Which of 15 crystals of space group P3m1 has a minimum direct gap of 2.047 eV, within 0.100 eV? The minimum direct gap is calculated with HSE06 in VASP 6.6.1, one candidate at a time. The crystal structures were relaxed beforehand with PBE, a different method from the one used for the values here. The table below lists each candidate with its mean atomic mass, which is known in advance.

```
candidate,mean atomic mass (u)
MgHgAsBr,95
Si2Sn,58
Zn3Te2Se,88
AlGaBN3,25
HgZnTe2,130
ScAl3N4,23
Y3Sc2BN6,38
MgZn2GeO4,36
CsLiSO,47
Al4SbAs2P,51
ScAlInN3,38
HgCdSe2,118
Cd8Te3Se4S,102
ScGa2B3N6,25
YAl3B2N6,23
```

To choose among the candidates, we use what earlier results for crystals of space group P3m1 show: a higher mean atomic mass mostly comes with a smaller minimum direct gap.

The first candidate is YAl3B2N6, with a minimum direct gap of 3.586 eV. That is too high, so the next candidate has a higher mean atomic mass: Si2Sn, with 58 u. It gives 0.594 eV. Because this is too low, we try AlGaBN3, which has a lower mean atomic mass (25 u), and obtain 4.563 eV. A straight line through the last two results puts the target at a mean atomic mass of about 46 u. Of the candidates left, CsLiSO comes nearest (47 u), and it gives 2.019 eV. This is close enough to 2.047 eV, so this crystal is the answer to the search.